At which biaxial strain in the (0001) plane does the strain normal to the plane of GaInSbP (P3m1) come to 1.010 %, within 0.100 %? We answer this with calculations using PBE in VASP. Only the settings -2.4, -1.2, +1.2 and +2.4 % were available for the calculations.

The first run, at +2.4 %, gives −0.914 %. The value so far is too low. Since a crystal that is stretched in a plane usually gets thinner across it, the next setting should lie on the side that corrects this, so we try −1.2 %, which gives 0.508 %. Going by a straight line through the last two runs, the target lies at about −2.5 %. So the next run is at −2.4 %, the nearest possible setting, which gives 1.047 %. Since the result now agrees with the target within the tolerance, no further runs are needed.

To keep track of them, the runs are listed here in the same order in which they were done.

| strain (%) | normal strain (%) |
|---|---|
| 2.4 | −0.914 |
| −1.2 | 0.508 |
| −2.4 | 1.047 |